The aim here is to find the pressure that gives GaSb (P4/mmm) a density of 7.071 g/cm³, within 0.030 g/cm³. I ran the calculations with PBEsol in VASP. The available settings are 0, 1.5, 3 and 6 GPa. No runs are possible between or beyond these values.

I began with a run at 6 GPa and got 7.548 g/cm³.

At this point the result was too high. It is known that pressure raises the density, and that told me which side to search on. The next setting was 3 GPa, with a result of 7.240 g/cm³.

Drawing a straight line through the last two results, I expected the target near 1.4 GPa. The closest setting I could use was 1.5 GPa, which gave 7.070 g/cm³.

Since this lies within the tolerance, no further runs were needed. The search took three runs in total.